## Which share of Se replaced by S brings WSe2 (single layer) to the target lattice parameter a?

We want the share of Se replaced by S that brings the lattice parameter a of WSe2 (single layer) to 3.2098 Å, allowing 0.0040 Å either way. Calculations with GFN1-xTB in tblite 0.8.0 settle this. We can only run the calculation at 0, 16.7, 50, 83.3 and 100 %.

The first run, at 83.3 %, gives 3.2194 Å. Too high so far. Since one run gives no direction, we add a run at 16.7 % and get 3.2759 Å. Following a straight line through the last two runs, the target falls at about 95 %. So the next run is at 100 %, the nearest available setting, giving 3.2079 Å. This meets the target of 3.2098 Å within the tolerance, so no further runs are needed.

Below is the full list of runs described so far, in the order in which they were made.

| share replaced (%) | a (Å) |
|---|---|
| 83.3 | 3.2194 |
| 16.7 | 3.2759 |
| 100 | 3.2079 |